At which biaxial strain in the (001) plane does NiPtSiGe (Pmc2_1) reach an in-plane stress of 1.1 GPa, to within 0.2 GPa? This is settled by PBEsol calculations run in VASP 6.6.1. We can run at -1, -0.5, +0.5 and +1 %, with nothing in between.

First run at -0.5 %: -1.3 GPa. Result too low at this point. It is known that more stretching needs more tensile stress. Following that, +0.5 % was tried and gave 1.2 GPa. Close enough to 1.1 GPa. Done after two runs. For the record, interpolating between the runs puts exactly 1.1 GPa near +0.460 %.